The question is which of 9 crystals of space group P4/nmm that contain fluorine reaches a band gap of 6.718 eV, to within 0.300 eV. Each candidate is calculated separately with vdW-DF-cx, using SIESTA. Before choosing, we collect what is already known. Earlier calculations provide the mean nearest-neighbour distance for each candidate:

```
candidate  mean nearest-neighbour distance (Å)
BaMgAsF                                   2.68
SrMgF4                                    2.32
SrCaF4                                    2.43
SrCdF4                                    2.42
BaZnAsF                                   2.61
PbIF                                      2.84
BaHgAsF                                   2.73
BaSrF4                                    2.58
BaCdAsF                                   2.72
```

To decide which candidate to try, we use what is known about crystals of space group P4/nmm that contain fluorine. Earlier results show that those with a larger mean nearest-neighbour distance mostly have a smaller band gap. We start with SrCaF4, which gives 7.043 eV. The result is above the target. The next choice is a crystal with a larger mean nearest-neighbour distance: BaSrF4, at 2.58 Å. It gives 6.698 eV. The value is within the tolerance. This crystal is therefore the one sought, and the search ends after two runs.